This section seeks the share of Na replaced by Cu at which Na3CaYS4 (P-43m) attains a volume per atom of 25.3 Å³, to within 0.4 Å³, using PET-OMAD-S as implemented in UPET. Calculations are available only at 0, 33.3, 66.7 and 100 %, so the answer can be given only in terms of these settings.

At 100 %, the initial run produces 21.5 Å³. With the first run at one end of the range producing a value that was too low, only settings lying on one side were left to examine. Of these, 33.3 % came next, and the result was 24.6 Å³. Continuing in the same direction, since the last step did not go far enough, the next run at 0 % gives 26.7 Å³. At this point the search stops without success. The results for 0 % and 33.3 % enclose the target of 25.3 Å³, yet these neighbouring settings both miss the tolerance. Of the two, 33.3 % comes closest with 24.6 Å³, and a linear estimate between them puts the target at approximately 22 %.